Selecting a crystal from the films with (11-20) faces that contain ruthenium by its surface energy

We sought which of 8 films with (11-20) faces that contain ruthenium has a surface energy of 2.614 J/m², within 0.060 J/m², calculating the surface energy one candidate at a time with PBE in Quantum ESPRESSO.

The mean nearest-neighbour distance of each candidate is known from earlier calculations and is listed in the following table.

```
candidate       crystal structure   film  mean nearest-neighbour distance (Å)
PdRuSi4(11-20)               R-3m  8.1 Å                               2.4278
NiRu(11-20)                  R-3m  7.9 Å                               2.4918
CoNiRu(11-20)                P3m1  3.9 Å                               2.3846
ZrRuN2(11-20)                R-3m  8.3 Å                               2.1335
NaRuO2(11-20)                R-3m  4.7 Å                               2.0614
RuMoN2(11-20)            P6_3/mmc  4.3 Å                               2.0355
Ru(11-20)                     hcp  6.8 Å                               2.5835
CuRu3(11-20)                P-6m2  5.4 Å                               2.5363
```

Earlier results for films with (11-20) faces that contain ruthenium show that those with a larger mean nearest-neighbour distance mostly have a higher surface energy. This guides the choice among the candidates.

Calculated first, PdRuSi4(11-20) has a surface energy of 1.131 J/m². As the result is too low, CuRu3(11-20) was taken next because of its larger mean nearest-neighbour distance, 2.5363 Å, and it gives 2.834 J/m². On a linear estimate from the two most recent results, the target corresponds to a mean nearest-neighbour distance near 2.5223 Å. The closest remaining candidate is NiRu(11-20), at 2.4918 Å. Its result is 2.503 J/m². The search therefore concludes without finding a suitable crystal. According to the guiding rule and the values obtained so far, the mean nearest-neighbour distance of the wanted crystal should lie between 2.4918 Å and 2.5363 Å, but every untried candidate lies outside this window. The nearest value, 2.503 J/m², was found for NiRu(11-20).